Which of 14 crystals of space group I4/mmm has a maximum zone-centre phonon frequency without LO shift of 162 cm⁻¹, within 20 cm⁻¹? The maximum zone-centre phonon frequency without LO shift is calculated with SevenNet-0 in SevenNet 0.13.0, one candidate at a time.

The table lists the mean nearest-neighbour distance of each candidate, taken from earlier calculations.

| candidate | mean nearest-neighbour distance (Å) |
|---|---|
| Mg6CdO7 | 2.10 |
| La2CuS4 | 2.57 |
| CoRu8 | 2.64 |
| Mg6ZnO7 | 2.12 |
| Nb2Si2C3 | 2.16 |
| ScNi2Si2 | 2.41 |
| Pt2Ru3 | 2.73 |
| CoNi2Ge6 | 2.47 |
| Hf2Si3N5 | 1.84 |
| Al3W | 2.69 |
| Mg6HgO7 | 2.10 |
| YRu2Si2 | 2.54 |
| Fe2NiPt | 2.58 |
| Nd2PdO4 | 2.11 |

For crystals of space group I4/mmm, earlier results link a larger mean nearest-neighbour distance to a lower maximum zone-centre phonon frequency without LO shift in most cases, which helps pick the next candidate. First: La2CuS4. Result: 413 cm⁻¹. Above the target. Pt2Ru3 has a larger mean nearest-neighbour distance, 2.73 Å, and gives 172 cm⁻¹. The result lies within the tolerance, so this is the crystal being sought.